The search concerned NbBr2Cl2 (Cm): at which pressure would its volume per atom be 23.619 Å³, within 0.200 Å³? It was carried out with PBE+D3(BJ) in GPAW. No settings other than 0, 1.5, 3 and 6 GPa could be used for the runs.

The search began at 0 GPa, where the value came out at 26.588 Å³. The value obtained so far was too high. Since pressure lowers the volume per atom, the next run used 1.5 GPa, which gave 24.702 Å³.

A linear estimate from the last two runs placed the target near 2.4 GPa. The run was made at the nearest available setting, 3 GPa, and gave 23.561 Å³. This result met the target of 23.619 Å³ within the tolerance, which ended the search after three runs.